**The strain normal to the plane of Y2SiGeO7 (Cm) as a function of biaxial strain in the (010) plane**

We want to find the biaxial strain in the (010) plane at which the strain normal to the plane of Y2SiGeO7 (Cm) comes to -0.9 %, to within 0.2 %, and use MACE-MPA-0 calculations in MACE 0.3.16 for this purpose. Runs exist for -1.5, -0.75, +0.75 and +1.5 % and for no other settings, so the question has to be answered on this grid.

Our first run is at -0.75 %. It gives 0.9 %.

Our current result is too high. We know from physics that a crystal that is stretched in a plane usually gets thinner across it. This points to +0.75 % as the next setting, and the calculation gives -0.9 %. The search ends here after two runs. At +0.75 % the value is -0.9 %, which meets the target.